## The density of W2Mo2Se7S (Pm) as a function of biaxial strain in the (001) plane

The search concerns W2Mo2Se7S (Pm) and asks which biaxial strain in the (001) plane brings its density to 7.57 g/cm³, within 0.03 g/cm³. The answer is obtained from PET-OMat-S+D3(BJ) calculations in UPET 0.3.1. Calculations are available only at 0, +1.5, +3 and +4.5 %.

At 0 %, the starting point, the calculation gives 8.08 g/cm³. Stretching a crystal usually lowers its density, as is known. As the value so far is too high, the search continues with +1.5 %, which produces 7.91 g/cm³.

A linear estimate from the last two runs places the target at about +4.5 %. The run is made at +4.5 %, the nearest available setting, and gives 7.56 g/cm³. This meets the target of 7.57 g/cm³. The search ends at +4.5 %, with 7.56 g/cm³, after three runs.

All runs are listed in the following table in the order of their execution.

| strain (%) | density (g/cm³) |
|---|---|
| 0 | 8.08 |
| 1.5 | 7.91 |
| 4.5 | 7.56 |